From 10 films that contain gallium, a crystal with a density of states near the Fermi level of 1.0 states/eV per atom, within 0.1 states/eV per atom, was sought. Each candidate was calculated individually with PBEsol in Quantum ESPRESSO.

The mean nearest-neighbour distance of each candidate, known from earlier calculations, is listed below.

```
candidate        crystal structure                     film  mean nearest-neighbour distance (Å)
ZnAlGa2Cu2(110)                  –   8 Å, Zn at the surface                               2.4427
GaCuSO(11-20)                 P3m1                    5.2 Å                               2.0132
MgGaN(100)                  P4/nmm                    6.3 Å                               1.9138
Li2GaPd(110)                 F-43m                   12.8 Å                               2.5438
GaInSe2(110)                P4/mmm                    5.7 Å                               2.7069
Be2GaNi3(110)                    –  11 Å, Ga at the surface                               2.2365
GaIr3Ge2(001)                    –   9 Å, Ga at the surface                               2.4529
GaMo6Sn(0001)                    –   9 Å, Ga at the surface                               2.6457
TiGa(110)                   P4/mmm                    9.8 Å                               2.7414
Zr2GaSb(010)                  Amm2                    5.8 Å                               2.7517
```

The choice was guided by earlier results for films that contain gallium, in which a larger mean nearest-neighbour distance mostly went with a higher density of states near the Fermi level.

Starting with ZnAlGa2Cu2(110), we obtained 0.3 states/eV per atom.

The value was below the target. A crystal with a larger mean nearest-neighbour distance, Zr2GaSb(010) at 2.7517 Å, was calculated next and yielded 1.0 states/eV per atom.

This value agreed with the target of 1.0 states/eV per atom within the tolerance, and the crystal was taken as the one sought.